### Screening crystals of space group C2/m by effective hole mass

Task: which of 8 crystals of space group C2/m has an effective hole mass of 1.0 mₑ, within 0.1 mₑ? We calculate the effective hole mass with PBE in FLEUR, one candidate at a time. Earlier calculations give the minimum direct gap of each candidate. The table lists them.

| candidate | minimum direct gap (eV) |
|---|---|
| Y2Sc3InN6 | 1.4 |
| Zr3GeO8 | 2.2 |
| Li3SbAs2O6 | 0.7 |
| Sc4InN5 | 1.4 |
| Y2Sc3GaN6 | 1.4 |
| Cs4TlF5 | 4.6 |
| Mg5HgO6 | 2.0 |
| YSc6InN8 | 0.4 |

This rule holds for crystals of space group C2/m in earlier results: if the minimum direct gap is larger, the effective hole mass is mostly larger too. It guides the search. First we calculate Zr3GeO8. Its effective hole mass is 2.1 mₑ. This is too high. So we pick a crystal with a smaller minimum direct gap: Y2Sc3InN6, with 1.4 eV. It gives 0.5 mₑ. Too low. We move to a larger minimum direct gap and choose Mg5HgO6, whose minimum direct gap is 2.0 eV. The result is 1.0 mₑ. The search ends here, after three runs. This is the crystal we looked for.